Task: find the pressure that gives TeSO6 (R-3) a lattice parameter c of 12.20 Å, within 0.01 Å. The answer comes from PBEsol calculations done in VASP. The available settings are 0, 1.5, 3 and 4.5 GPa, and no others can be run.

At 0 GPa, the first value is 12.25 Å. So far the result is too high. It is known that pressure usually shortens the lattice parameters. This points to 1.5 GPa as the next setting, which gives 12.24 Å. The target is still ahead in the same direction. The next run is at 4.5 GPa. It gives 12.20 Å. That meets the target within the tolerance, so the search finishes with three runs.